### Selecting from crystals of space group Fm-3m by shear modulus

Target: a shear modulus of 72.5 GPa ± 3.0 GPa, sought among 14 crystals of space group Fm-3m. Each candidate is a separate MACE-MPA-0 calculation in MACE. Values of volume per atom from earlier calculations are listed for every candidate below.

| candidate | volume per atom (Å³) |
|---|---|
| La2TiCuO6 | 12.266 |
| Ba2TaGaO6 | 13.562 |
| Ba2ZrTiO6 | 14.216 |
| FeNi6Pt | 11.773 |
| Sr2TiGeO6 | 11.759 |
| LiHf2BiO6 | 13.784 |
| SrRu2PbO6 | 12.784 |
| NaSr2BrO6 | 12.805 |
| Mn6AlGaC2 | 11.437 |
| MnCd2SiO6 | 10.204 |
| Ba6GeSnO2 | 32.330 |
| Li6FeCl8 | 18.539 |
| Ba2TiPbO6 | 14.629 |
| GaPt7 | 15.460 |

Among crystals of space group Fm-3m, a larger volume per atom has mostly gone with a lower shear modulus in earlier results. The search used this as a guide.

A first calculation for Mn6AlGaC2 returns 95.5 GPa. As the result exceeds the target, the next candidate has a larger volume per atom. GaPt7 (15.460 Å³) yields 60.7 GPa. Taking the last two results as points on a straight line places the target at a volume per atom near 14.096 Å³. With 14.216 Å³, Ba2ZrTiO6 is the nearest remaining candidate. It gives 88.9 GPa. With the result too high, the next choice is Ba2TiPbO6, which has a larger volume per atom (14.629 Å³). The calculation gives 72.6 GPa. The result lies within the tolerance, which makes this the crystal being looked for.